Searching crystals of three elements for a target minimum direct gap

The aim is to find, among 13 crystals of three elements, one with a minimum direct gap of 1.722 eV, to within 0.200 eV. Candidates are calculated one after another with LDA, using SIESTA 5.4.2. The crystal structures were relaxed beforehand with PBE, a different method from the one used for these values. Each candidate's mean atomic mass is known beforehand:

| candidate | structure | mean atomic mass (u) |
|---|---|---|
| BePdF6 | R-3 | 29 |
| MgGeO2 | Cmc2_1 | 32 |
| Sc3Ga2N5 | R-3m | 34 |
| Al4Ga3As7 | R3m | 60 |
| AlInS3 | R3c | 48 |
| HfSeS | R3m | 97 |
| HfWO5 | Pm | 63 |
| SiGeO4 | P2_1/c | 27 |
| Li4TiO4 | Cmcm | 16 |
| ScAlO3 | Pnma | 24 |
| Cs3ClO | Pnma | 90 |
| MgGeO3 | I4/mcm | 29 |
| LiTaO3 | R3c | 47 |

In previous results for crystals of three elements, the minimum direct gap is mostly smaller when the mean atomic mass is higher. That trend guides which candidate to try.

The search begins with Sc3Ga2N5, whose minimum direct gap is 0.972 eV. Below the target. Next is ScAlO3, with a mean atomic mass of 24 u, which is lower. The calculation gives 4.665 eV. From the last two results, a straight line meets the target at a mean atomic mass of roughly 32 u. Among those left, MgGeO2 is nearest with 32 u, and its result is 2.323 eV. After three runs, the search ends without a match. The results so far, together with the rule that guided the search, place the wanted mean atomic mass between 32 u and 34 u, but none of the untried candidates falls in that range. The closest result was that of MgGeO2, at 2.323 eV.